# How the minimum direct gap of BN (wurtzite) responds to pressure

We seek the pressure for which the minimum direct gap of BN (wurtzite) equals 8.347 eV within 0.009 eV. The calculations are done with PBE using FLEUR. Before these calculations, all structures had been relaxed with PBEsol. Only the settings 0, 4, 8 and 16 GPa were available for the runs.

At 16 GPa, the calculation yields 8.484 eV.
Since the first setting lies at one end of the range, a result that is too high leaves only one side open. The search moves to 4 GPa. This run gives 8.352 eV.
The tolerance is met, and the search stops after two runs.